Finding the pressure that gives Ge3PbTe4 (R3m) its wanted lattice parameter c

Calculations with HSE06 in VASP tell us at which pressure the lattice parameter c of Ge3PbTe4 (R3m) equals 10.937 Å within 0.030 Å. The available runs use 0, 1, 2 and 3 GPa, and nothing lies in between.

A first run at 3 GPa returns 10.857 Å. So far the value is too low. We know that pressure usually shortens the lattice parameters. This points to 1 GPa as the next setting, and it yields 11.212 Å. Since the results at 1 GPa and 3 GPa bracket the target, we try 2 GPa, which lies between them, and obtain 11.013 Å. No available setting meets the target of 10.937 Å. The neighbouring settings 2 GPa and 3 GPa bracket it, yet both miss the tolerance. Of the two, 2 GPa comes closest at 11.013 Å, and a linear interpolation places the target near 2.5 GPa.

The table lists each of these runs in turn, from first to last.

```
pressure (GPa)   c (Å)
3               10.857
1               11.212
2               11.013
```